Using PBEsol in GPAW, I calculate the maximum gap near the Fermi level of 14 point defects in crystals that contain chlorine one at a time until one reaches 3.8 eV within 0.1 eV. For each candidate, the distance to the site's neighbours from earlier calculations is:

| candidate | crystal structure | defect | mean distance to neighbours (Å) |
|---|---|---|---|
| RbKTiCl6 | F-43m | V-doped, cell of 36 atoms | 2.3033 |
| CsICl2 | R-3m | Se-doped, cell of 32 atoms | 2.4023 |
| Rb2ICl | P4/mmm | Se-doped, cell of 32 atoms | 3.5500 |
| CsCl | rock salt | Se-doped, cell of 32 atoms | 3.5331 |
| PbCl2 | Pnma | 25% Sb | 2.9668 |
| SrClF | P4/nmm | Te-doped, cell of 24 atoms | 3.3974 |
| Cs2NaAlCl6 | Fm-3m | Cu-doped, cell of 40 atoms | 2.9082 |
| Li5PS4Cl2 | Amm2 | 25% Bi | 2.5709 |
| Ba2PCl | R-3m | 14.3% O | 3.1618 |
| AlGaCl6 | – | Pb-doped, sheet, cell of 32 atoms | 2.6783 |
| CsLi2Cl3 | Cmcm | Zn-doped, cell of 24 atoms | 2.5632 |
| Rb4HCl3 | P4/mmm | Se-doped, cell of 32 atoms | 3.2857 |
| Cs6BrCl5 | Cmmm | 10% Se | 3.6157 |
| KCl | rock salt | 25% O | 3.0508 |

Earlier results for point defects in crystals that contain chlorine show that those with a larger distance to the site's neighbours mostly have a larger maximum gap near the Fermi level. I use this to choose the next candidate.

For Ba2PCl with 14.3% O, the first candidate, the maximum gap near the Fermi level comes out as 1.0 eV. That is too low, so I take a crystal with a larger distance to the site's neighbours next: Cs6BrCl5 with 10% Se, whose distance to the site's neighbours is 3.6157 Å. It gives 3.8 eV. This is the crystal I was looking for, so the search ends here.